# MoS2 (single layer): the biaxial strain in its plane required for a specified band gap

The question addressed here was at which biaxial strain in its plane the band gap of MoS2 (single layer) would equal 2.602 eV to within 0.030 eV. It was answered with GLLB-SC calculations in GPAW 26.7.0. Prior to these calculations, the structures were relaxed with PBEsol. The grid of settings comprised -1.6, -0.8, 0, +0.8 and +1.6 % only.

A first calculation was made at +0.8 % and gave 2.327 eV. As the first result lay below the target and its dependence on the setting was not yet known, the next run was made at +1.6 %. This gave 2.068 eV. The straight line through the previous two runs crossed the target at about -0.05 %. At 0 %, the setting nearest to this, the value was 2.455 eV. A linear estimate from the last two runs placed the target near -0.61 %, so the next run was made at -0.8 %, the closest available setting. It gave 2.590 eV. The search was thus concluded at -0.8 %, with a value of 2.590 eV after four runs.

The table below lists the complete set of runs, ordered as they were carried out.

```
strain (%),band gap (eV)
0.8,2.327
1.6,2.068
0,2.455
-0.8,2.590
```